This section seeks, among 10 crystals of space group Cm, a crystal whose effective electron mass equals 0.34 mₑ to within 0.06 mₑ, with each candidate calculated in turn using PBE as implemented in VASP 6.6.1.

The table below gives the band gap of the candidates, taken from earlier calculations.

```
candidate	band gap (eV)
Zn3TeSeS	1.0
AlGaIn4N6	0.4
KAgN2O4	2.1
In2TeS	0.8
Y2SiGeO7	4.4
Al4SbAs3	1.0
Al5Ga2As6P	1.4
Ga6As5P	0.4
HfGePb2N4	1.8
Hf2TiPb3O9	2.8
```

Among crystals of space group Cm, a larger band gap has mostly gone together with a larger effective electron mass in earlier results, which provides a guide for the search.

The first candidate is Ga6As5P, and its effective electron mass is calculated to be 0.02 mₑ. This falls short of the target, and the search therefore turns to a crystal with a larger band gap, namely In2TeS (0.8 eV). Its result is 0.31 mₑ. The target is met by In2TeS, whose value of 0.31 mₑ was reached after two runs.